Finding a crystal with a chosen density among crystals that contain oxygen

Which of 15 crystals that contain oxygen had a density of 7.954 g/cm³, within 0.200 g/cm³? To find out, we calculated the density of one candidate at a time, using RPBE in SIESTA.

The table below lists the mean atomic mass of each candidate, which was already known before the search.

| candidate | mean atomic mass (u) |
|---|---|
| Mg3ZnO4 (Cmmm) | 25.29 |
| RbLaZr2O6 (P4/mmm) | 50.28 |
| Re2MoO9 (P4/mmm) | 51.03 |
| Zr2GeO6 (C2) | 39.01 |
| CO2 (I-42d) | 14.67 |
| CaSnO3 (cubic perovskite) | 41.36 |
| KNaNb2O6 (R3) | 34.39 |
| VCrO4 (Cmmm) | 27.82 |
| GeO2 (P3_221) | 34.88 |
| SrMgHfTiO6 (Pmmm) | 43.43 |
| Ta2O5 (Cmmm) | 63.13 |
| ZrHfO4 (P-4m2) | 55.62 |
| NaYO2 (I4_1/amd) | 35.97 |
| KHf2BiO6 (Amm2) | 70.11 |
| HfO2 (P4_2/mnm) | 70.16 |

From earlier results we knew that, for crystals that contain oxygen, the density mostly rose with the mean atomic mass. So when we needed a higher density, we looked at candidates with a higher mean atomic mass. Our first calculation was for GeO2, which gave 3.899 g/cm³. We were below the target. Following the rule of thumb, we tried HfO2, whose mean atomic mass of 70.16 u is higher. The result was 8.952 g/cm³. From a linear estimate through the last two points, the target lay near a mean atomic mass of 63.19 u. The nearest candidate left was Ta2O5, with 63.13 u. Its result was 7.333 g/cm³. We drew a straight line through the last two results. It reached the target at a mean atomic mass of about 65.83 u, so we took KHf2BiO6, the closest remaining candidate at 70.11 u. It gave 7.840 g/cm³. The value lay within the tolerance, so this crystal was the one, and the search was complete after four runs.